### Biaxial strain in the (0001) plane and the mean nearest-neighbour distance of Sb2Te2S (R3m)

Goal: find the biaxial strain in the (0001) plane at which the mean nearest-neighbour distance of Sb2Te2S (R3m) reaches 2.9006 Å, within 0.0006 Å. Calculations with SevenNet-0+D3(BJ) in SevenNet are used to answer this. Only 0, +0.75, +1.5 and +2.25 % are available as settings for the runs.

Run 1, at +2.25 %, comes out at 2.9132 Å. With the value too high and the fact that stretching a crystal usually moves its atoms apart, +1.5 % is the next setting to run. It yields 2.9091 Å. From the last two runs, a linear estimate gives roughly −0.05 %. The closest setting that can be run is 0 %, and it yields 2.9003 Å. Close enough to 2.9006 Å. Done after three runs.

Below is the full list of runs, kept in the order in which they were done.

| strain (%) | mean nearest-neighbour distance (Å) |
|---|---|
| 2.25 | 2.9132 |
| 1.5 | 2.9091 |
| 0 | 2.9003 |